Which biaxial strain in the (100) plane brings the mean nearest-neighbour distance of Ti2AlCo2Ir (Amm2) to 2.532 Å, within 0.001 Å, was established by successive PBEsol calculations with Quantum ESPRESSO. Calculations are available only at -0.75, 0, +0.75 and +1.5 %, so the search is confined to these settings.

A first run at 0 % produces 2.521 Å. Because stretching a crystal usually moves its atoms apart, a result that is too low points to the side of the range where +0.75 % lies, and the run at that setting gave 2.526 Å. A linear estimate based on the two most recent runs places the target near +1.65 %, so the next calculation is made at +1.5 %, the closest available setting. It yields 2.532 Å. This lies within the tolerance, and the search ended there.